For SiO2 (C2), I want the strain along [010] under uniaxial stress that puts the volume per atom at 17.37 Å³, within 0.01 Å³. The runs use PBE in VASP 6.6.1. Runs were possible only at -2, -1, 0, +1 and +2 %, so the answer is limited to these settings.

The first run, at 0 %, gives 17.51 Å³. Because stretching a crystal usually gives it more volume and the current value is too high, the next setting to try is −2 %. It gives 17.37 Å³. This is within the tolerance, so I stopped after two runs.